Using LDA in Quantum ESPRESSO, runs at several settings of the share of B replaced by Al are made until the volume per atom of BN (zinc blende) lies within 0.20 Å³ of 10.21 Å³. The available settings are limited to 0, 25, 50, 75 and 100 %.

At 25 %, the first run yields 6.83 Å³. Being below the target, this result alone does not show which way to move. A run at 0 % gives 5.76 Å³. The value moved away from the target. A run on the other side, at 50 %, gives 7.90 Å³. The last step went in the right direction but not far enough, so the next run is at 75 %. It gives 9.05 Å³. This step was in the right direction but too short. Continuing to 100 % gives 10.28 Å³. With this result inside the tolerance, the search is complete after five runs.